This section concerns the thickness of a hydrogen-capped film with (110) faces needed for the band gap of SiGe (zinc blende) to reach 0.809 eV, within a tolerance of 0.050 eV. I ran LDA calculations in CP2K 2026.2 at successive settings. For the geometries, I used structures relaxed beforehand with a different method, PBE. Calculations can be carried out only at the following settings: 4, 9.9, 15.9 and 21.8 Å.

I started the search at 4 Å, which gave 2.186 eV.

Starting from an extreme setting gave a value that was too high. With every remaining setting on one side, 15.9 Å was tried next, and the result was 0.903 eV.

Since the change was in the right direction but too small, I pushed further, to 21.8 Å, and found 0.780 eV.

The result agrees with the target within the tolerance, and the search was complete after three runs.